**SiC (wurtzite): solving for the pressure that yields a given lattice parameter a**

We want to find the pressure at which SiC (wurtzite) has a lattice parameter a of 3.030 Å, give or take 0.004 Å. The runs use PBEsol in ABINIT 10.8.3. Calculations are possible at 0, 5, 10 and 20 GPa, and at no other settings.

At 0 GPa, the first calculation comes out at 3.074 Å.

We know that pressure usually shortens the lattice parameters. With the current value too high, the workflow steps to 5 GPa and obtains 3.052 Å.

A straight line through the last two runs reaches the target at about 10.0 GPa. The nearest available setting is 10 GPa, which gives 3.032 Å.

This meets the target within the tolerance. The search took three runs in total.

For reference, here are all of the runs from this section in the order they were made.

| pressure (GPa) | a (Å) |
|---|---|
| 0 | 3.074 |
| 5 | 3.052 |
| 10 | 3.032 |